The question here is simple: which pressure gives CoPd (R-3m) an orbital moment of the most magnetic element of 0.099 μB, to within 0.001 μB? We answer it step by step with PBEsol calculations in VASP. Runs are possible at 0, 3, 6, 9 and 12 GPa, and at no other settings in between or beyond these.

A first run at 0 GPa returns 0.102 μB. Our first run sat at one end of the range of settings, and the value it gave was too high. The only way forward is towards the other end, so we try 6 GPa next and obtain 0.097 μB. Fitting a straight line to the last two runs puts the target at about 3.6 GPa. Running at the nearest available setting, 3 GPa, we obtain 0.099 μB. This lies within the tolerance, so the search is finished after three runs.

Here, in order, is the full list of runs that we have just worked through.

```
pressure (GPa),orbital moment of the most magnetic element (μB)
0,0.102
6,0.097
3,0.099
```